Choosing the strain along [001] under uniaxial stress that gives Ga2InAs3 (Imm2) a target volume per atom

We want the strain along [001] under uniaxial stress that brings the volume per atom of Ga2InAs3 (Imm2) to 25.750 Å³, with a tolerance of 0.020 Å³. To find it, we run calculations with SevenNet-0 in SevenNet 0.13.0 at several settings. Keep in mind that results can be obtained for 0, +1.5, +3 and +4.5 % only, so those are the settings we can check.

At +4.5 %, the first calculation gives 25.999 Å³.

The current value is too high, and stretching a crystal usually gives it more volume. Both together point to +1.5 % as the next setting. Running it gives 25.758 Å³.

That is close enough to the target of 25.750 Å³, and we can stop.